### Density as the selection criterion among crystals that contain silver

The target was a density of 9.124 g/cm³, within 0.400 g/cm³, among 12 crystals that contain silver. Calculations used EAM in LAMMPS 22 Jul 2025, one candidate at a time.

The mean atomic mass of each candidate was already known and is listed below.

```
candidate    structure  mean atomic mass (u)
Cu2AgPt          I-4m2                   108
Co3Ag           I4/mmm                    71
AgMo              R-3m                   102
CuAgPd2           C2/m                    96
Fe5Ni4AgPt2       Pmm2                    84
AlAg         CsCl type                    67
AgAu2Pt3          Amm2                   181
AgMo4             Fmmm                    98
Cu2AgPd         P4/mmm                    85
TaAgW2            Cmm2                   164
Co3AgW2           R-3m                   109
Al5Cu4Ag3         Cmm2                    59
```

Among crystals that contain silver, a higher mean atomic mass had mostly gone with a higher density in earlier results. The search used this as a guide, within crystals that contain silver only.

For CuAgPd2, the first candidate, the result was 10.871 g/cm³. The result lay above the target. The next candidate, Fe5Ni4AgPt2, had a lower mean atomic mass (84 u) and gave 11.469 g/cm³. With Fe5Ni4AgPt2 the result moved away from the target, contrary to the rule of thumb. More than the mean atomic mass was involved, so the search went on. Since the value exceeded the target, Al5Cu4Ag3 was chosen for its lower mean atomic mass of 59 u. Its result was 6.256 g/cm³. From the last two points, a straight line gave about 73 u for the mean atomic mass at the target. Co3Ag, with 71 u, was nearest among those left and gave 9.169 g/cm³. The search ended with Co3Ag, which gave 9.169 g/cm³ and met the target.